Among 8 crystals of space group F-43m, one with a maximum zone-centre phonon frequency without LO shift of 160.91 cm⁻¹ is wanted, to within 30.00 cm⁻¹. The maximum zone-centre phonon frequency without LO shift is obtained for each candidate in turn with PBEsol, using VASP. Earlier calculations provide the mean nearest-neighbour distance of every candidate, as listed in the following table.

| candidate | mean nearest-neighbour distance (Å) |
|---|---|
| MgFePbH6 | 1.7795 |
| AlCu2Ru | 2.5302 |
| Li2InRh | 2.6953 |
| AlCoCuRu | 2.5053 |
| BaTiGaIr | 2.9025 |
| BaMgHfTiO6 | 2.1347 |
| Li2AgSn | 2.8064 |
| SnSiO4 | 1.6640 |

In earlier results for crystals of space group F-43m, a lower maximum zone-centre phonon frequency without LO shift was mostly found where the mean nearest-neighbour distance was larger. This relation, limited to crystals of space group F-43m, is used to select candidates.

1. First, Li2InRh is calculated, giving a maximum zone-centre phonon frequency without LO shift of 395.31 cm⁻¹.
2. The value is too high. A crystal with a larger mean nearest-neighbour distance is taken next, BaTiGaIr (2.9025 Å), and gives 177.24 cm⁻¹.

This is the crystal sought, as its value is close enough to 160.91 cm⁻¹.